This search uses PBE in CP2K 2026.2 to find the biaxial strain in the (11-20) plane at which AlB3N4 (P3m1) reaches an effective electron mass of 0.74 mₑ within 0.01 mₑ. The available settings are -2, -1, 0 and +1 %. Any answer therefore has to be one of these values.

A first run at +1 % returns 0.78 mₑ. We started at the edge of the range of settings. That result was too high, which left only the settings on one side as candidates. Of these, -1 % came next, with a result of 0.71 mₑ. A straight line through the last two runs reaches the target at about -0.1 %. The nearest available setting is 0 %, which gives 0.74 mₑ. This result meets the target within the tolerance, so we stopped the search at this point.

To see the runs side by side, the table below gives each of them in the order it was carried out.

```
strain (%)	electron mass (mₑ)
1	0.78
-1	0.71
0	0.74
```